Screening crystals of space group Fm-3m that contain oxygen for a target effective hole mass

Which of 16 crystals of space group Fm-3m that contain oxygen has an effective hole mass of 0.683 mₑ, to within 0.040 mₑ? I answer it with r2SCAN in GPAW, one candidate after another.

We already have the band gap for every candidate from earlier calculations. They are:

\begin{tabular}{lr}
\hline
candidate & band gap (eV) \\
\hline
Sr2ZrSnO6 & 5.002 \\
Sr2ZrHfO6 & 4.104 \\
Ba2ZnTeO6 & 1.603 \\
TaPb2BiO6 & 0.813 \\
SrTi2SnO6 & 1.717 \\
Ba2ZrSnO6 & 4.745 \\
TiSnPb2O6 & 3.093 \\
ZrTiPb2O6 & 2.750 \\
Ba2ZrHfO6 & 3.897 \\
Sr2HfPbO6 & 3.272 \\
Ba2ZrTiO6 & 2.790 \\
Ba2HfTiO6 & 2.849 \\
Ba2TiPbO6 & 1.976 \\
ScTaPb2O6 & 3.038 \\
TaSn2BiO6 & 0.463 \\
Ba2BiSbO6 & 2.191 \\
\hline
\end{tabular}

The choice follows a trend from earlier results for crystals of space group Fm-3m that contain oxygen: a larger band gap mostly comes with a larger effective hole mass.

First comes Ba2ZrHfO6. Its effective hole mass is 1.227 mₑ.

Since the result lies above the target, I pick Ba2TiPbO6, whose band gap is smaller at 1.976 eV. It gives 1.185 mₑ.

That is too high, so I take a crystal with a smaller band gap next: TaSn2BiO6, whose band gap is 0.463 eV. It gives 0.327 mₑ.

From the last two results, a straight line gives about 1.091 eV for the band gap. I take TaPb2BiO6 (0.813 eV), the nearest candidate left, and get 0.334 mₑ.

The value is too low. Next is SrTi2SnO6, with a larger band gap of 1.717 eV, and it gives 0.703 mₑ.

It falls within the tolerance, so this crystal is the one, found after five runs.